Sought: a crystal among 13 crystals of four elements whose effective electron mass is 0.75 mₑ, within 0.04 mₑ. The effective electron mass is obtained with BLYP in SIESTA 5.4.2, for one candidate at a time. All calculations were performed on structures previously relaxed with r2SCAN.

Values of the band gap from earlier calculations are given below for all candidates.

| candidate | structure | band gap (eV) |
|---|---|---|
| HfSi2GeO8 | P3m1 | 4.095 |
| SrAgHS | P4/nmm | 1.469 |
| BaCd2AsP | P4mm | 0.409 |
| HfSi2SnO8 | Imm2 | 2.905 |
| ScGe3H3O6 | R3m | 2.027 |
| ZrHf2TiO8 | R3m | 2.010 |
| Na4Mg4SbP3 | Cm | 0.372 |
| SnPb4Te3S2 | R-3m | 0.509 |
| Sc3Al2GaN6 | Cm | 2.381 |
| Zr2SiGeO8 | Cm | 3.265 |
| AlGaAsP | Pmm2 | 1.692 |
| Na2Mg2SbP | Cm | 0.537 |
| MgZn3CdSe5 | Imm2 | 1.377 |

A trend known from earlier results for crystals of four elements was used: a larger band gap mostly goes with a larger effective electron mass. First, Na2Mg2SbP is calculated, giving an effective electron mass of 0.13 mₑ. Since the value is too low, a candidate with a larger band gap is chosen. AlGaAsP (1.692 eV) gives 0.35 mₑ. The straight line through the two latest results indicates a band gap of about 3.792 eV. Among those left, HfSi2GeO8, at 4.095 eV, is nearest. It yields 0.73 mₑ. The target of 0.75 mₑ is matched within the tolerance by this crystal, and the search was closed after three runs.